Finding the biaxial strain in its plane that gives BiSbTe3 (single layer) the ionisation energy we want

Which biaxial strain in its plane gives BiSbTe3 (single layer) an ionisation energy of 5.189 eV, to within 0.009 eV? We find out by calculating with PBEsol in VASP 6.6.1. The runs are limited to -0.75, 0, +0.75 and +1.5 %, and nothing in between.

Our first try is at 0 %, and it comes out at 5.173 eV. We need a higher value but can't tell the direction from one run, so we check -0.75 %. It gives 5.103 eV. The last step takes us further off, so we switch sides and run +1.5 %. It gives 5.259 eV. A straight line through the last two runs hits the target at about +0.49 %. The nearest setting we can use is +0.75 %, and it gives 5.216 eV. The results for the neighbouring settings 0 % and +0.75 % straddle 5.189 eV, but neither comes within the tolerance. 0 % is the closer of the two and gives 5.173 eV. Joining the two results with a straight line, we reach 5.189 eV at about +0.28 %.